Search among crystals that contain boron for a specified mean nearest-neighbour distance

The question is which of 13 crystals that contain boron has a mean nearest-neighbour distance of 1.797 Å, within 0.030 Å. Candidates were calculated one after another with MACE-MPA-0 using MACE 0.3.16.

The candidates are listed below together with their known mean atomic mass.

| candidate | mean atomic mass (u) |
|---|---|
| In2W2BC (Amm2) | 103.36 |
| HfB (rock salt) | 94.65 |
| AlBSbN (P3m1) | 43.39 |
| NaBS2 (Pmc2_1) | 24.48 |
| La2B4BrClO8 (P1) | 35.28 |
| YB5C (P4mm) | 22.14 |
| K2ZrAlBO6 (R3m) | 27.56 |
| Ga2InBP4 (P3m1) | 48.62 |
| AlGa2BAs4 (Cm) | 59.62 |
| ZrAlAg2BO6 (R3m) | 40.07 |
| CaGeBN (P4/nmm) | 34.38 |
| Al2B3N5 (Cm) | 15.64 |
| OsB2 (Pmmn) | 70.62 |

The selection was guided by earlier results for crystals that contain boron, in which a higher mean atomic mass is mostly accompanied by a larger mean nearest-neighbour distance.

1. The first candidate is HfB, whose mean nearest-neighbour distance was calculated as 2.429 Å.
2. As the value exceeded the target, CaGeBN, whose mean atomic mass is lower at 34.38 u, was calculated next and gave 1.877 Å.
3. Drawing a straight line through the last two results gives a mean atomic mass of about 25.65 u. Calculation of NaBS2, the nearest remaining candidate at 24.48 u, yielded 2.050 Å.
4. For NaBS2, the value departed from the target, showing that the mean atomic mass is not all that matters. The search went on. A crystal with a lower mean atomic mass was needed after this high value, and Al2B3N5, at 15.64 u, was calculated, giving 1.560 Å.
5. A straight line through the last two results indicates a mean atomic mass near 19.92 u. Among those left, YB5C (22.14 u) is nearest and gave 1.790 Å.

With 1.790 Å, YB5C lies within the tolerance of the target. The search required five runs.